Which thickness of a film with (11-20) faces brings the band gap of AgHF2 (R-3m) to 2.236 eV, within 0.040 eV? The answer is sought with r2SCAN in VASP. Calculations are available only at the following settings: 3.7, 5.5, 7.4 and 9.2 Å.

A first calculation at 3.7 Å yields 2.952 eV. Starting at an extreme setting gave a value above the target. The remaining candidates therefore all lie on one side, and 5.5 Å is tried next. The result is 2.469 eV. The last step did not go far enough. At 7.4 Å the result is 2.326 eV. Moving further in the same direction, to 9.2 Å, gives 2.217 eV. The result is close enough to the target of 2.236 eV, and the search stops here.